The aim of this search is a band gap of 2.035 eV within 0.100 eV among 9 crystals of 5 elements. The band gap of each candidate was calculated individually with PBEsol in VASP. The table below gives the known mean atomic mass for every candidate.

```
candidate	mean atomic mass (u)
Li4H8I3ClO4 (Pm)	25.80
Ca3LaTaAl3O12 (Amm2)	35.65
Zr2HfNb2C2N3 (Imm2)	61.28
KEuHfWO6 (F-43m)	64.94
CoNiPt2Ir4Si8 (Cm)	93.83
Mg4Cr4P4Br3Cl (Imm2)	44.02
Mg2Sc2AlGaO8 (Pm)	25.94
Cs2InAgBrCl5 (I4mm)	74.57
Zr6SnPbO8F12 (F-43m)	43.90
```

In earlier results for crystals of 5 elements, the ones whose mean atomic mass is higher mostly have a band gap that is smaller. This trend, which I apply only within crystals of 5 elements, guided the choice. For the first candidate, Mg2Sc2AlGaO8, the calculation gives 3.629 eV. Because this is too high, I picked Mg4Cr4P4Br3Cl next, with a higher mean atomic mass (44.02 u). The calculation yields 0.000 eV. Linearly, the last two results suggest a mean atomic mass of roughly 33.88 u. The nearest remaining candidate, Ca3LaTaAl3O12 (35.65 u), gives 0.000 eV. Based on the results so far and the rule that guided the search, the crystal I was looking for should have a mean atomic mass between 25.94 u and 35.65 u. None of the candidates I had not yet tried falls in that range, so I ended the search after three runs. The closest result was that of Mg2Sc2AlGaO8, with 3.629 eV.